**The formation energy of crystals of four elements: finding a match to a target**

With PBEsol in VASP, the formation energy of 10 crystals of four elements is calculated in turn to find one within 0.0800 eV/atom of -0.6127 eV/atom. Each candidate comes with a known mean atomic mass, listed below.

| candidate | structure | mean atomic mass (u) |
|---|---|---|
| InBSF4 | F-43m | 33.4 |
| Cs2InAgI6 | P4/mmm | 125.0 |
| NiIr2SiGe2 | P3m1 | 102.7 |
| Ta2CoNiSi2 | R3m | 89.3 |
| CaZnHgS3 | P3m1 | 67.0 |
| AlInBSb3 | Cm | 86.3 |
| IrRuGePb | P4mm | 143.3 |
| HfTi3Ni4Si4 | P-43m | 55.8 |
| HfCdSi2O7 | C2 | 41.7 |
| SrRhPbO4 | I4mm | 66.0 |

Among crystals of four elements, a higher mean atomic mass mostly goes with a higher formation energy, according to earlier results. The search uses this.

The first result, for HfCdSi2O7, is -2.7984 eV/atom. That is too low, so a crystal with a higher mean atomic mass comes next: Cs2InAgI6, with 125.0 u. It gives -1.0323 eV/atom. Too low. Moving to a higher mean atomic mass, the next candidate is IrRuGePb (143.3 u), which yields 0.1638 eV/atom. The results so far and the rule that guided the search place the wanted mean atomic mass between 125.0 u and 143.3 u, but no untried candidate falls in that range. The closest result, after three runs, was that of Cs2InAgI6, at -1.0323 eV/atom.